Task: among 9 crystals that contain cobalt, find one with a maximum atomic spin moment of 2.4 μB, within 0.1 μB. Each candidate is calculated separately with TPSS in VASP. The crystal structures were relaxed beforehand with r2SCAN, a different method from the one used for these values.

For each candidate, the density of states near the Fermi level was obtained in earlier calculations. The values are collected here.

| candidate | DOS within 0.2 eV of the Fermi level (states/eV per atom) |
|---|---|
| In2Co3Bi2 (C2/m) | 0.7 |
| CoWPb2O6 (Fm-3m) | 0.5 |
| Co4PtGe (P-6m2) | 1.2 |
| Ba2CoWO6 (Fm-3m) | 0.5 |
| CoCu2Sn (Heusler) | 0.7 |
| CoNi2Ir3Si3 (P3m1) | 0.7 |
| Y3CoO6 (P-62m) | 0.6 |
| La2TiCoO6 (Fm-3m) | 0.5 |
| CoNi2Pt3Si3 (I-4m2) | 0.7 |

The choice is guided by earlier results for crystals that contain cobalt, where a smaller maximum atomic spin moment is mostly found together with a higher density of states near the Fermi level.

Starting with In2Co3Bi2, the result is 1.5 μB. Too low. A lower density of states near the Fermi level is needed, so CoWPb2O6 (0.5 states/eV per atom) is next, giving 2.6 μB. That is too high, so the next candidate should have a higher density of states near the Fermi level: Y3CoO6, with 0.6 states/eV per atom. It gives 2.4 μB. The search among the candidates therefore ends with this crystal, whose result lies within the tolerance.